Mean nearest-neighbour distance across crystals that contain fluorine: search for a target value

Candidates come from a set of 14 crystals that contain fluorine, and PBE calculations in the unnamed plane-wave code give the mean nearest-neighbour distance of each in turn until one reaches 1.9158 Å, within 0.0300 Å.

The mean atomic mass of each candidate is already known and appears in the table below.

| candidate | structure | mean atomic mass (u) |
|---|---|---|
| Na4CrPtF12 | R-3m | 31.50 |
| NiF2 | rutile | 32.23 |
| CaCdF4 | P4/mmm | 38.08 |
| LaTaP2F2 | R-3m | 69.97 |
| LaOF | R-3m | 57.97 |
| K2MgMnF6 | C2/m | 27.14 |
| LiHF2 | R-3m | 11.49 |
| CsLiCdF4 | P4/mmm | 46.89 |
| In2F | CdI2 type | 82.88 |
| K2CuF4 | C2/m | 31.10 |
| BaF2 | Pnma | 58.44 |
| Mo2P3F3 | Cmmm | 42.73 |
| K2PtF6 | P-3m1 | 43.03 |
| Li2TiF6 | P4_2/mnm | 19.53 |

Among crystals that contain fluorine, a higher mean atomic mass mostly goes with a larger mean nearest-neighbour distance, according to earlier results. The search uses this to choose among the candidates.

First, we calculate NiF2 and obtain 2.0245 Å. This is too high, so the next candidate has a lower mean atomic mass: K2MgMnF6, at 27.14 u. It gives 2.2034 Å. The result for K2MgMnF6 increases the distance to the target, against expectation from its mean atomic mass. The search proceeds with other candidates. To bring the result down toward the target, we choose a lower mean atomic mass: LiHF2 with 11.49 u, giving 1.3735 Å. A linear estimate from the last two results points to a mean atomic mass near 21.72 u. The closest remaining candidate is Li2TiF6, at 19.53 u, and it yields 1.9255 Å. This crystal is the one the search looks for, so the search ends here.